Finding the pressure that gives WMoO6 (P4cc) a chosen minimum direct gap

At which pressure does the minimum direct gap of WMoO6 (P4cc) reach 2.56 eV, to within 0.01 eV? Calculations with HSE06@PBE in GPAW 26.7.0 answer the question. These calculations start from structures that had already been relaxed with PBEsol. The available runs cover 0, 2.5, 5 and 7.5 GPa and nothing in between.

A first run at 7.5 GPa returns 2.59 eV. An extreme setting was tried first, and the result was too high. The settings on the far side of it do not exist, so the search turns to 2.5 GPa. This run gives 2.51 eV. A linear estimate from the last two results points to about 5.6 GPa. We run the nearest available setting, 5 GPa, and get 2.56 eV. This result falls inside the tolerance, and the search stops here.